For BeO (P4_2/mnm), we look for the biaxial strain in the (001) plane at which the in-plane stress comes to 3.64 GPa, allowing 0.80 GPa either way. We use PBEsol in VASP 6.6.1 for each calculation. We can only run the calculations at the following settings: -2, -1, +1 and +2 %. Values in between are not available.

The calculation at +2 % comes first and gives 7.93 GPa. So far the value is too high. Here some physics helps: more stretching needs more tensile stress. Following that, we try +1 % and get 4.03 GPa. Good, that lies within the tolerance of the target value. The search ends here.